For SnPbTeSe (P4/mmm) we are looking for the strain along [001] under uniaxial stress that gives a volume per atom of 28.9 Å³, with a tolerance of 0.1 Å³. The calculations use LDA in GPAW. Keep in mind that runs are possible only at -3, -1.5, 0, +1.5 and +3 %, and at no other setting.

A first run at +3 % gives 29.7 Å³. Here the physics tells us where to go: stretching a crystal usually gives it more volume. Our value is too high, so we step to 0 % and get 28.9 Å³. That is within the tolerance, and the search stops after two runs.